This search looks through 16 crystals that contain tungsten for a formation energy of -0.382 eV/atom, within 0.020 eV/atom. I ran r2SCAN+D3(BJ) calculations in VASP 6.6.1 for one candidate after another.

From earlier calculations I already have the mean nearest-neighbour distance for every candidate, as shown in the following table.

```
candidate	structure	mean nearest-neighbour distance (Å)
NbWSe2S2	P-6m2	2.50
TaNbW2S8	Pmm2	2.43
NbWTeSe3	P3m1	2.60
TiWSe3S	P3m1	2.50
WSeS	P3m1	2.45
WMoTe2Se2	Pmn2_1	2.61
WSnS4	P-6m2	2.49
W2Se3S	Cm	2.47
TaW3Se3S5	Cm	2.44
W2MoS6	Cm	2.40
Nb2W2Te3Se5	Pm	2.61
W2Mo2TeSe4S3	Pm	2.47
TiWTe2S2	P3m1	2.53
NbW3Se3S5	Pm	2.45
NbWMo2S8	Pmm2	2.41
W3MoTe4S4	P3m1	2.52
```

To choose among the candidates, I rely on earlier results for crystals that contain tungsten, which show that those with a larger mean nearest-neighbour distance mostly have a higher formation energy.

I began with TiWTe2S2, whose formation energy I calculated as -0.759 eV/atom.

To bring the value up, I picked WMoTe2Se2, with a larger mean nearest-neighbour distance (2.61 Å), and got -0.372 eV/atom.

This is the crystal the search was meant to find, and no further candidates need checking.